This search targets an in-plane stress of 8.81 GPa, within 0.90 GPa, for B3AsN2 (I-4m2), varying the biaxial strain in the (001) plane. All runs use GFN1-xTB in tblite 0.8.0. Calculations are available only at the following settings: -1.6, -0.8, +0.8 and +1.6 %.

A first calculation at −0.8 % gives −4.71 GPa. It is known that more stretching needs more tensile stress. As the value was too low, the search moved to +0.8 %, and the result was 4.42 GPa. A straight line through the last two runs reaches the target at about +1.57 %. The nearest available setting is +1.6 %, which gives 8.56 GPa. This is within the tolerance, and the search was stopped after three runs.